Screening crystals of space group P-3m1 for a desired maximum zone-centre phonon frequency without LO shift

This section searches 12 crystals of space group P-3m1 for one whose maximum zone-centre phonon frequency without LO shift equals 248 cm⁻¹, allowing a deviation of 20 cm⁻¹. Each candidate is calculated separately in UPET 0.3.1 with PET-MAD-S 1.6. For all candidates, the mean atomic mass is known in advance and is given below.

| candidate | mean atomic mass (u) |
|---|---|
| Ta5VC6 | 85.65 |
| Be2PbP2 | 57.43 |
| Na2PtSi2 | 59.45 |
| Hf2TiC3 | 73.48 |
| TiNbN2 | 42.20 |
| HfTa2C3 | 96.07 |
| Nb4Al2CN | 56.45 |
| SrCd2As2 | 92.46 |
| CuAuSn2 | 124.48 |
| ZrMoN2 | 53.80 |
| Ag2AuSn | 132.85 |
| Na3ICl2 | 44.46 |

As earlier results for crystals of space group P-3m1 show, those with a higher mean atomic mass mostly have a lower maximum zone-centre phonon frequency without LO shift, and this relationship informs the order in which candidates are examined.

For TiNbN2, the first crystal considered, the maximum zone-centre phonon frequency without LO shift comes out as 695 cm⁻¹.

Since the result exceeds the target, the next candidate is chosen with a higher mean atomic mass. This is HfTa2C3, with a mean atomic mass of 96.07 u, and its calculation yields 625 cm⁻¹.

The result is above the target, which points to a crystal with a higher mean atomic mass. For Ag2AuSn, with a mean atomic mass of 132.85 u, the value obtained is 158 cm⁻¹.

Linear estimation from the two latest results indicates a mean atomic mass of about 125.76 u. Of those remaining, CuAuSn2 (124.48 u) is the nearest, and it gives 204 cm⁻¹.

The guiding rule, applied to the results gathered so far, confines the mean atomic mass of the wanted crystal to the range from 96.07 u to 124.48 u. No candidate that remains untried lies in that range, and the search accordingly concludes after four runs. Of the crystals examined, CuAuSn2 came closest, with 204 cm⁻¹.